# A crystal with a chosen density among crystals that contain tungsten

Using r2SCAN in the unnamed code, the density was calculated for one candidate at a time, to find which of 10 crystals that contain tungsten reaches 5.7 g/cm³, within 0.4 g/cm³. The candidates are listed below together with their mean atomic mass, which was already available.

<table>
<tr><th>candidate</th><th>structure</th><th>mean atomic mass (u)</th></tr>
<tr><td>Ti3WSi4</td><td>Pmm2</td><td>55.0</td></tr>
<tr><td>LaWO4</td><td>Cmmm</td><td>64.5</td></tr>
<tr><td>WMoN2</td><td>P-6m2</td><td>77.0</td></tr>
<tr><td>VW3</td><td>Fm-3m</td><td>150.6</td></tr>
<tr><td>TiNbAl12W2</td><td>Pmmm</td><td>52.0</td></tr>
<tr><td>HfW2</td><td>cubic Laves</td><td>182.1</td></tr>
<tr><td>Ti3WSi2Ge2</td><td>Pmmm</td><td>66.1</td></tr>
<tr><td>HfWMoN3</td><td>Imm2</td><td>83.4</td></tr>
<tr><td>WMo7N8</td><td>C2/m</td><td>60.5</td></tr>
<tr><td>W5Mo3N8</td><td>C2/m</td><td>82.4</td></tr>
</table>

Earlier results for crystals that contain tungsten show that those with a higher mean atomic mass mostly have a higher density. This guides the choice of the next candidate.

First in line is WMoN2. Its density is 12.6 g/cm³. Since the value is too high, the next candidate should have a lower mean atomic mass. That is TiNbAl12W2, at 52.0 u, and it yields 5.7 g/cm³. That matches the target of 5.7 g/cm³, and the search ends with this crystal.